## Looking through crystals of space group Pmma that contain oxygen for a given band gap

Using LDA in SIESTA, we calculate the band gap of 8 crystals of space group Pmma that contain oxygen one at a time until one comes to 0.860 eV, within 0.100 eV.

Before starting, we gather the volumes per atom of the candidates from earlier calculations, as shown in the table below.

| candidate | volume per atom (Å³) |
|---|---|
| TiSiO4 | 20.15 |
| CaPbO2 | 15.31 |
| SiGeO4 | 18.79 |
| CaSnO2 | 14.67 |
| SnSiO4 | 22.23 |
| WGeO5 | 10.70 |
| HfSiO4 | 22.37 |
| ZrSiO4 | 22.77 |

Within crystals of space group Pmma that contain oxygen, earlier results show the volumes per atom and band gaps mostly rising together, with a larger volume per atom usually meaning a larger band gap. This is what guides our choice.

1. Our first choice is WGeO5. Its band gap is 0.000 eV.
2. That is too low, so next comes a crystal with a larger volume per atom: CaSnO2, whose volume per atom is 14.67 Å³. It gives 0.632 eV.
3. The straight line through the last two results meets the target at a volume per atom of about 16.10 Å³, so CaPbO2, with 15.31 Å³, comes next. It gives 0.841 eV.

This crystal meets the target of 0.860 eV within the tolerance, which ends the search after three runs.